This part of the data set asks at which strain along [001] under uniaxial stress the uniaxial stress of Li3AlMo2As2O14 (P-1) reaches 1.30 GPa, within 0.20 GPa. The answer comes from calculations with SevenNet-0+D3(BJ) in SevenNet. The settings covered by the runs are -2.4, -1.2, +1.2 and +2.4 %. No other settings can be checked with this data.

Starting at +2.4 %, the calculation gives 1.84 GPa. So far the value is too high. It is known that more stretching needs more tensile stress. This points to -1.2 % as the next setting, and the run there gives -1.23 GPa.

One of the runs at -1.2 % and +2.4 % is above the target and the other below, so +1.2 % is tried next. It gives 1.17 GPa. That lies close enough to the target of 1.30 GPa, so no further runs are needed.